For MoS2 (P6_3/mmc), the electron affinity depends on the number of layers. The aim is an electron affinity of 4.453 eV, within 0.010 eV. We calculate it with LDA in GPAW 26.7.0. A prior relaxation with rev-vdW-DF2 provided the crystal structures. Runs are possible at 1, 2, 3 and 5 layers, and at no other setting.

The first run, at 3 layers, gives 4.583 eV. The result lies too high. A single run cannot tell us the direction. A second run at 5 layers gives 4.644 eV. The value moved away from the target. We therefore turn to 2 layers, on the opposite side. The result is 4.501 eV. The direction was correct, yet the target was not reached. We continue to 1 layer. The result is 4.448 eV. The target of 4.453 eV is thus met. The search required four runs.

The table below lists all runs described above, in the order in which they were made.

```json
[
  {"layers": 3, "electron affinity (eV)": 4.583},
  {"layers": 5, "electron affinity (eV)": 4.644},
  {"layers": 2, "electron affinity (eV)": 4.501},
  {"layers": 1, "electron affinity (eV)": 4.448}
]
```